WMoTe4 (single layer): share of Te replaced by Se required for a specified mean nearest-neighbour distance

The mean nearest-neighbour distance of WMoTe4 (single layer) depends on the share of Te replaced by Se, and Stillinger-Weber runs in LAMMPS 22 Jul 2025 are used to find where it reaches 2.61 Å, within 0.01 Å. Calculations can be performed at 0, 37.5, 50, 75 and 100 % only.

At 50 %, the first run yields 2.59 Å. This is too low, and one run does not show which way to go. A second run at 75 % gives 2.55 Å. From the last two runs, a linear estimate places the target at about 38 %. At 37.5 %, the nearest setting available, the result is 2.61 Å. This is within the tolerance of the target, and the search ends after three runs.